The aim was to find which of 8 crystals of three elements has a minimum direct gap of 0.7 eV, within 0.1 eV. Candidates were calculated one after another using PBEsol in VASP.

Previous calculations give the mean nearest-neighbour distance of all candidates. They are summarised in the table that follows.

```
candidate  structure  mean nearest-neighbour distance (Å)
CaHfO3      P6_3/mmc                               2.1169
SrCaSi          Pnma                               3.0849
ScTlTe2       I4/mcm                               2.9902
Li2AgSb        F-43m                               2.8340
LiClO4          Cmcm                               1.5504
Mg3PH3         Pm-3m                               2.3937
LiTa3O8         Pmmn                               1.8657
Si3SnO8          P-4                               1.6544
```

In earlier results for crystals of three elements, crystals whose mean nearest-neighbour distance is larger mostly have a smaller minimum direct gap. We rely on this trend when selecting candidates.

We started with LiClO4, which gave 6.1 eV.

The last result exceeded the target. We therefore moved to a larger mean nearest-neighbour distance and calculated SrCaSi (3.0849 Å), obtaining 0.3 eV.

From the last two results, a linear estimate puts the target at a mean nearest-neighbour distance of roughly 2.9791 Å. Among those left, ScTlTe2 is nearest with 2.9902 Å. It yielded 0.9 eV.

After three runs, no candidate met the search criterion. The values obtained, together with the selection rule, place the mean nearest-neighbour distance of the sought crystal between 2.9902 Å and 3.0849 Å. No remaining untested crystal has a mean nearest-neighbour distance in that range. The nearest value, 0.9 eV, was obtained for ScTlTe2.